Problem: which of 11 tin-doped crystals has a substitution energy of 3.314 eV, to within 0.100 eV? We calculate the substitution energy with PBEsol in VASP, one candidate at a time. Before starting, it helps to collect what earlier calculations tell us about the change in volume per atom of each candidate:

```
candidate   crystal structure                      defect  change in volume (%)
YAl2              cubic Laves  Sn-doped, cell of 24 atoms                 1.295
PbO2                 P4_2/mnm  Sn-doped, cell of 24 atoms                −1.851
InBP2                     R3m  Sn-doped, cell of 28 atoms                −0.253
NbP                    I4_1md  Sn-doped, cell of 36 atoms                 1.730
AlGaO3                    R32  Sn-doped, cell of 40 atoms                 2.978
SrYPb6                  Fm-3m  Sn-doped, cell of 32 atoms                −0.343
K2BaMgP2O8              P-3m1  Sn-doped, cell of 42 atoms                 4.576
InAlSb2                 I-42d  Sn-doped, cell of 32 atoms                 0.018
GaIn2P3                  P3m1  Sn-doped, cell of 24 atoms                 0.855
AlBiO3                    R3c  Sn-doped, cell of 40 atoms                −0.414
BiFeO3                    R3c  Sn-doped, cell of 30 atoms                −0.801
```

For tin-doped crystals, earlier results suggest a simple rule: a larger change in volume per atom usually means a higher substitution energy. We let this rule steer the search.

For Sn-doped GaIn2P3, the first crystal we calculate, the substitution energy is 0.916 eV. With the value too low, the next choice is Sn-doped NbP, which has a larger change in volume per atom of 1.730 % and gives 3.300 eV. That makes it the crystal we set out to find.